YNbO4 (Cmmm): finding the pressure that gives a chosen lattice parameter b

Goal: find the pressure at which YNbO4 (Cmmm) has a lattice parameter b of 7.028 Å (±0.007 Å). All runs used PBE in VASP. Runs are only available at 0, 2.5, 5 and 7.5 GPa.

At 0 GPa the result is 7.175 Å. Pressure usually shortens the lattice parameters. With the current value too high, that points to 5 GPa, and the run there gives 7.074 Å. Drawing a straight line through the last two results gives about 7.3 GPa. At 7.5 GPa, the closest setting, the result is 7.030 Å. That is within the tolerance, so the search stops here.